The task is to find the strain along [010] under uniaxial stress at which WMoN2 (Pmm2) has a minimum optical phonon frequency of 47.4 cm⁻¹, to within 0.7 cm⁻¹. The minimum optical phonon frequency is calculated with SevenNet-l3i5 in SevenNet. Only the settings -0.75, 0, +0.75 and +1.5 % are available for the runs, so the answer has to be one of these.

At 0 %, the first calculation gives 39.5 cm⁻¹. Since the result is too low and one point alone does not give a direction, a second run follows at +1.5 %. The result is 32.9 cm⁻¹. This moved the value the wrong way. A run at -0.75 %, on the other side, gives 47.0 cm⁻¹. This is within the tolerance of the target, so the search ends here.